Calculations with MACE-MPA-0 in MACE are used to identify, among 12 arsenic-doped crystals that contain oxygen, a crystal with a substitution energy of 5.512 eV, within 0.200 eV. Candidates are taken one at a time.

The change in volume per atom of each candidate, known from earlier calculations, is listed in the following table.

```
candidate,crystal structure,defect,change in volume (%)
LaGd3O6,Pm,"As-doped, cell of 30 atoms",6.0
ZrSO,P4/nmm,"As-doped, cell of 24 atoms",0.7
BaSrTi2O6,Pmm2,"As-doped, cell of 30 atoms",9.4
MgSiO3,Pnma,"As-doped, cell of 40 atoms",7.5
Ag2O,P4_2/nnm,"As-doped, −1.6% biaxial strain in the (001) plane, cell of 24 atoms",6.1
HfIrRu2O8,Immm,"As-doped, cell of 24 atoms",4.5
La2SeO2,P-3m1,"As-doped, cell of 30 atoms",-0.1
Be5SO4,R3m,"As-doped, cell of 40 atoms",0.6
KZn2BBr2O3,R32,"As-doped, cell of 36 atoms",1.0
KTaO3,cubic perovskite,"As-doped, cell of 40 atoms",8.4
ZnCdO2,R3m,"As-doped, cell of 28 atoms",3.6
BaTiO3,Amm2,"As-doped, cell of 40 atoms",5.8
```

Among arsenic-doped crystals that contain oxygen, earlier calculations indicate that those with a larger change in volume per atom generally also have a higher substitution energy, and the selection was made on this basis. The search begins with As-doped Be5SO4, which gives 2.227 eV. To raise the result, a candidate with a larger change in volume per atom is selected: As-doped HfIrRu2O8 (4.5 %), giving 4.629 eV. A linear estimate based on the two most recent results suggests a change in volume per atom near 5.9 %. Calculated next is As-doped LaGd3O6, the nearest remaining at 6.0 %, giving 5.442 eV. This crystal is therefore the one sought.